The aim is to find the biaxial strain in the (001) plane at which Al2B3Sb5 (I-4m2) has a mean nearest-neighbour distance of 2.407 Å, within 0.001 Å. The runs were made with PBE in VASP. Only the settings -1, -0.5, 0, +0.5 and +1 % are available for runs.

Starting at -1 %, the calculation gives 2.398 Å. It is known that stretching a crystal usually moves its atoms apart. As the value obtained so far is too low, the search moves to -0.5 %, and the result there is 2.404 Å.

The last step went the right way but not far enough, so the next run is at +0.5 %, further on. It gives 2.415 Å. The last two results, joined by a straight line, reach the target at about -0.23 %. A run at 0 %, the nearest setting, gives 2.409 Å. Between -0.5 % and 0 %, two neighbouring settings, the result passes the target of 2.407 Å, yet neither run lands within the tolerance. The best available setting is 0 %, which gives 2.409 Å. Joining the two results with a straight line suggests about -0.20 %.